### Setting the volume per atom of ThTc2Si2 (I4/mmm) through the choice of biaxial strain in the (001) plane

At which biaxial strain in the (001) plane does the volume per atom of ThTc2Si2 (I4/mmm) come to 17.18 Å³, within 0.01 Å³? This is determined with PBEsol in the unnamed code. Runs exist for -1.6, -0.8, 0, +0.8 and +1.6 % and for no other setting.

Starting at 0 %, the result is 17.36 Å³. The value so far is too high. Since stretching a crystal usually gives it more volume, the next setting is -0.8 %, which gives 17.28 Å³. A linear estimate from the last two runs puts the target at about -1.80 %. The nearest setting available is -1.6 %, which gives 17.18 Å³. The target of 17.18 Å³ is thus met within tolerance, after three runs.